## Solving for the biaxial strain in the (0001) plane at which SiO2 (P3_221) reaches a target minimum direct gap

The question is at which biaxial strain in the (0001) plane the minimum direct gap of SiO2 (P3_221) reaches 8.211 eV. A tolerance of 0.010 eV is allowed. Calculations with HSE06 in VASP 6.6.1 answer it. The geometry of each crystal was first relaxed with r2SCAN. The available settings are -2, -1, 0, +1 and +2 %. No others can be used.

The search begins at 0 %. This gives 8.109 eV. The value is too low. With one run, the direction is unclear. We add a run at +1 %, with result 8.060 eV.

The linear estimate from the last two runs is about -2.1 %. We run the nearest setting, -2 %. The result is 8.207 eV. That lies within the tolerance. The search took three runs.